# Finding a crystal with a set formation energy among crystals that contain bismuth

The goal is a formation energy of -0.3701 eV/atom, to within 0.0700 eV/atom, among 11 crystals that contain bismuth. Candidates are calculated one after another with PBEsol+D3(BJ) in SIESTA 5.4.2.

Previous calculations provide the mean nearest-neighbour distance for each candidate, shown in the table.

```
candidate	mean nearest-neighbour distance (Å)
LiBiBr2Cl2 (Cmmm)	2.65
BiSbSe2 (P3m1)	2.88
KLiBi2O6 (R3)	2.16
Cs2LiBiCl6 (P4/mmm)	2.78
SrBiS2F (P4/nmm)	2.56
CaBiS2F (P4/nmm)	2.50
BiSbS2 (P3m1)	2.78
Bi2Se3 (R-3m)	2.90
Bi4Sb4Te10SeS (P1)	2.96
In4BiSbP2 (Pmm2)	2.64
Bi4AsTe3SeBr (Cm)	2.98
```

In earlier results for crystals that contain bismuth, mean nearest-neighbour distances and formation energies mostly rise together: a larger mean nearest-neighbour distance, a higher formation energy. The selection follows this trend. The first candidate is Bi4Sb4Te10SeS, with a formation energy of -0.1942 eV/atom. Above the target. Next is Bi2Se3, whose mean nearest-neighbour distance is smaller at 2.90 Å, with a result of -0.4159 eV/atom. This crystal is the one sought, and the search ends here.